This search asks which pressure gives BaO (NiAs type) an effective electron mass of 0.447 mₑ, to within 0.004 mₑ. Each step is a PBEsol calculation in GPAW. Only the settings 0, 4, 8, 12 and 16 GPa are available for calculation.

At 16 GPa, the calculation returns 0.434 mₑ.

No setting lies past the first one, and that first run gives a value that is too low. The search therefore turns to the remaining side and tries 12 GPa, which produces 0.450 mₑ.

This result lies close enough to the target of 0.447 mₑ, and the search ends after two runs.